For TiTaMo6 (P4/mmm), the aim is to find the strain along [100] under uniaxial stress at which the volume per atom comes to 16.065 Å³, within 0.010 Å³, using PBE calculations in VASP. Within this work, runs are possible at 0, +1, +2 and +3 % and at no other settings.

Starting at +3 %, the calculation gives 16.207 Å³.

It is known that stretching a crystal usually gives it more volume. With the present value too high, the next run therefore uses +2 %, which yields 16.149 Å³.

The last two runs, joined by a straight line, place the target at about +0.6 %. At +1 %, the nearest setting to that, the result is 16.092 Å³.

The last step went the right way but not far enough, so the next run is at 0 %, further on. It gives 16.040 Å³.

Between the neighbouring settings 0 % and +1 %, the results bracket the target of 16.065 Å³ without either falling inside the tolerance. The search therefore finds no suitable setting. Closest is 0 %, which gives 16.040 Å³, and a straight line between the two results meets the target at about +0.5 %.